We determine, with PBEsol calculations in Quantum ESPRESSO, the pressure that brings the lattice parameter a of NaSr2OsS6 (Fm-3m) to 9.432 Å within 0.010 Å. Calculations are available only at 0, 1.5, 3 and 6 GPa.

The first run, at 0 GPa, gives 9.586 Å. It is known that pressure usually shortens the lattice parameters. With the value so far too high, the search moves to 1.5 GPa, which yields 9.503 Å.

The last two runs, joined by a straight line, point to about 2.8 GPa. At 3 GPa, the nearest available setting, the result is 9.433 Å. The target value 9.432 Å is reached within the tolerance, which ends the search.